Goal: among 9 films with (11-20) faces, find one with a surface energy of 0.27 J/m² within 0.04 J/m². The surface energy is computed with PBE in the unnamed plane-wave code for one candidate after another.

From earlier calculations I already have the mean nearest-neighbour distance of every candidate. They are listed here.

| candidate | crystal structure | film | mean nearest-neighbour distance (Å) |
|---|---|---|---|
| MgCdSe2(11-20) | R3m | 4.3 Å | 2.54 |
| ZnGeN2(11-20) | R3m | 6.4 Å | 1.86 |
| ScInN2(11-20) | R-3m | 11.5 Å | 2.20 |
| GaInSbP(11-20) | R3m | 4.3 Å | 2.48 |
| SrPtAs(11-20) | P6_3/mmc | 8.6 Å | 2.67 |
| AlGaIn2P4(11-20) | P3m1 | 10.1 Å | 2.43 |
| WMoN2(11-20) | P3m1 | 4.4 Å | 1.97 |
| ZnNiSe2(11-20) | R-3m | 7.2 Å | 2.42 |
| Ga3SbAs2(11-20) | P3m1 | 4.2 Å | 2.47 |

Earlier results for films with (11-20) faces show that those with a larger mean nearest-neighbour distance mostly have a lower surface energy. This relation guides the choice among the candidates.

The first candidate is WMoN2(11-20), with a surface energy of 1.29 J/m².

Above the target, so next comes Ga3SbAs2(11-20), whose mean nearest-neighbour distance is larger at 2.47 Å. It gives 0.37 J/m².

A straight line through the last two results puts the target at a mean nearest-neighbour distance of about 2.52 Å. Of the remaining candidates, MgCdSe2(11-20) comes nearest (2.54 Å), and it gives 0.29 J/m².

This is the crystal I was looking for, so the search ends here.